The question here is which of 14 crystals that contain carbon has a shear modulus of 215 GPa, within 6 GPa. I calculated the shear modulus for one candidate at a time with PBEsol in the unnamed code.

Earlier calculations provide the following values of the volume per atom for the candidates.

```
candidate   structure  volume per atom (Å³)
Si5GeC6          P3m1                  10.6
Ti2Al3C4     P6_3/mmc                  10.6
VWC2            P-3m1                   9.8
TaNbC2           Pmma                  11.0
WMoGeC           P3m1                  12.8
TiTaC             R3m                  13.2
TaVWC2            R3m                  11.3
Ti2VC3           Immm                   9.5
Mn6AlCuC2      P4/mmm                  10.7
NbVC2          P4/mmm                  10.0
Si5Ge3SnC3         Pm                  16.2
Zr2HfCN2       I4/mmm                  12.0
Nb4CN2          I-4m2                  11.9
HfTa2SiC4        P3m1                  13.3
```

In earlier results for crystals that contain carbon, those with a larger volume per atom mostly had a lower shear modulus. I relied on this when choosing the next candidate.

A first calculation for Si5Ge3SnC3 gave 61 GPa. To bring the value up, I chose TaNbC2, whose volume per atom is smaller at 11.0 Å³. Its result was 157 GPa. This is too low, so I turned to a crystal with a smaller volume per atom: Ti2VC3, whose volume per atom is 9.5 Å³. It gave 210 GPa. That places the crystal within the tolerance, and the search among the candidates ended there.